Among 11 crystals of space group I-4, I searched for one whose minimum direct gap is 2.977 eV to within 0.100 eV. Each candidate was calculated separately with r2SCAN+D3(BJ)-ATM in the unnamed plane-wave code.

The volume per atom of each candidate is known from earlier calculations and is listed below.

```
candidate	volume per atom (Å³)
MgCdSn2P4	25.0
Al2GaInN4	11.7
SrCdSn2P4	27.5
LuYV2O8	11.5
AlGaSe5	24.5
MgAg2GeSe4	25.5
Mg2VGaP4	21.8
YV2AlO8	10.5
In5As4P	27.6
CaCdSn2P4	26.9
YScV2O8	11.0
```

Earlier results for crystals of space group I-4 link the two properties: a larger volume per atom mostly means a smaller minimum direct gap. I pick the candidate accordingly. Starting candidate: MgAg2GeSe4, result 1.022 eV. To bring the value up, I picked YScV2O8, with a smaller volume per atom (11.0 Å³), and got 2.937 eV. That matches the target of 2.977 eV within the tolerance, so this is the crystal I was after.